# Surface energy screening of films with (001) faces that contain boron

Among 11 films with (001) faces that contain boron, we look for one whose surface energy equals 2.44 J/m² within 0.07 J/m². SevenNet calculates the surface energy at the SevenNet-0 level for one candidate at a time.

We already know the mean nearest-neighbour distance of each candidate from earlier calculations, listed here.

```
candidate     crystal structure    film  mean nearest-neighbour distance (Å)
GdB12(001)                Fm-3m  11.2 Å                                1.754
FeB(001)                   Pnma   7.9 Å                                1.920
CoB(001)                   Pnma   7.8 Å                                1.934
ScBN2(001)                 C2/m   4.9 Å                                1.641
MnB(001)                   Pnma   8.2 Å                                1.955
CoWB(001)                  Pnma   9.8 Å                                2.159
ThB12(001)                Fm-3m   3.8 Å                                1.740
Fe2MoB4(001)               Immm  12.5 Å                                1.946
NiB(001)                   Cmcm   8.9 Å                                1.896
VB(001)                    Cmcm  10.4 Å                                2.003
Mg2MnB6(001)               C2/m  18.4 Å                                1.895
```

The choice draws on earlier results for films with (001) faces that contain boron: where the mean nearest-neighbour distance is larger, the surface energy is mostly higher as well.

1. The first calculation, for ScBN2(001), returns a surface energy of 0.59 J/m².
2. The value undershoots, so we select MnB(001), whose mean nearest-neighbour distance of 1.955 Å is larger. This gives 2.65 J/m².
3. Fitting a straight line to the last two points gives a mean nearest-neighbour distance of roughly 1.923 Å. Of the remaining crystals, FeB(001) comes closest at 1.920 Å. It yields 2.39 J/m².

That result matches the target within the tolerance, and this crystal is the one the search looks for.